We want to find the thickness of a hydrogen-capped film with (110) faces at which the minimum direct gap of SiC (zinc blende) reaches 1.718 eV, within 0.040 eV. To answer this, we run calculations with LDA in CP2K. We first relax all structures with PBE and then carry out the calculations on them. Our runs are limited to the settings 6.2, 10.8, 15.5 and 20.1 Å.

We start at 10.8 Å and obtain 1.939 eV. We are above the target but cannot yet tell which way to go, so we run at 6.2 Å as well. This gives 2.505 eV. We are moving away from the target, so the next run uses 15.5 Å, on the other side, and gives 1.730 eV. The result falls within the tolerance, so no further run is needed.